HfVO4 (Cmmm): lattice parameter a against pressure

The pressure is sought at which HfVO4 (Cmmm) has a lattice parameter a of 6.49 Å, with a tolerance of 0.01 Å. Calculations with PBEsol in VASP decide the question. Calculations are available only at the following settings: 0, 2, 4 and 8 GPa.

The first run, at 0 GPa, gives 6.53 Å.

The setting 4 GPa is chosen next, since the value so far is too high and pressure usually shortens the lattice parameters. The calculation at 4 GPa gives 6.48 Å.

The deviation from 6.49 Å is within the tolerance. The search is complete after two runs.